A search was made for the biaxial strain in the (001) plane at which the minimum direct gap of ZrO2 (P2_1/c) equals 3.805 eV to within 0.010 eV, using PBE as implemented in VASP 6.6.1. Only the settings -1.5, -0.75, 0, +0.75 and +1.5 % can be examined, as the runs are restricted to these values.

The search begins at +1.5 %, where the value is 3.597 eV. With the first run placed at one end of the range of settings and its result too low, the remaining candidates all lay on one side, and the following run, at 0 %, gave 3.678 eV. From the last two runs, a linear estimate puts the target at roughly −2.35 %. The closest setting that can be used is −1.5 %, where the value is 3.799 eV. That result falls within the tolerance, which brought the search to an end.